Question: which of 13 films that contain hafnium reaches a density of states near the Fermi level of 0.21 states/eV per atom, within 0.04 states/eV per atom? Candidates are taken one by one and calculated with PBEsol in GPAW 26.7.0. The table below collects the mean nearest-neighbour distance for every candidate, as found in earlier calculations.

```
candidate       crystal structure                    film  mean nearest-neighbour distance (Å)
HfMoSi(001)                  Pnma                   8.1 Å                                 2.56
ZrHf2C3(10-10)              P-3m1                  11.3 Å                                 2.21
HfTa3(010)                   Cmmm                   9.5 Å                                 2.80
Hf4CuAu(110)                    –  9 Å, Cu at the surface                                 2.76
HfVPb(001)                      –  7 Å, Pb at the surface                                 2.76
HfTiN2(110)                P4/mmm                   4.4 Å                                 2.11
HfCu2P2(0001)               P-3m1                  12.2 Å                                 2.32
HfTaNbC3(010)                Imm2                   9.0 Å                                 2.16
HfSi(001)                    Pnma                  13.0 Å                                 2.55
Hf2NbN3(001)                 Immm                  14.2 Å                                 2.19
HfTiSi2(010)               Pmc2_1                   5.1 Å                                 2.50
Hf3Si2(100)                P4/mbm                  14.0 Å                                 2.60
HfNiSi4(11-20)               R-3m                   3.7 Å                                 2.32
```

Earlier results for films that contain hafnium show that those with a larger mean nearest-neighbour distance mostly have a higher density of states near the Fermi level. This guides the choice of the next candidate. The first candidate is Hf4CuAu(110), with a density of states near the Fermi level of 1.25 states/eV per atom. That is above the target, so the next candidate has a smaller mean nearest-neighbour distance: HfTaNbC3(010), at 2.16 Å. It gives 0.23 states/eV per atom. This crystal is the one that was looked for, so the search stops here.